We seek the biaxial strain in the (0001) plane at which the density of GaPbTe (R-3m) reaches 7.133 g/cm³ within 0.010 g/cm³, using calculations with r2SCAN+rVV10 in VASP 6.6.1. The accessible settings are limited to -1.5, -1, -0.5 and 0 %.

At 0 %, the first run yields 7.011 g/cm³. Because stretching a crystal usually lowers its density, a value that is too low calls for −1 %. This gives 7.113 g/cm³. Continuing in the same direction to −1.5 % gives 7.166 g/cm³, as the last step was not large enough. Between the neighbouring settings −1.5 % and −1 % the result passes the target of 7.133 g/cm³, yet neither run is within tolerance. The nearest result is 7.113 g/cm³, from −1 %. Interpolating linearly gives about −1.19 % for the target.